# Finding the share of In replaced by Ga that gives InBPN (P3m1) a chosen mean nearest-neighbour distance

The question is this. At what share of In replaced by Ga does the mean nearest-neighbour distance of InBPN (P3m1) reach 1.787 Å, within 0.002 Å? We answer it with PBE calculations in the unnamed plane-wave code. Bear in mind that the runs are limited to 0, 33.3, 66.7 and 100 %.

At 66.7 %, the starting point, the value is 1.801 Å. That is too high. One run cannot show which way to go, so we try a second setting, at 0 %. It gives 1.828 Å.

That took us further from the target. A run on the other side, at 100 %, gives 1.786 Å. The target is met, so the search finishes.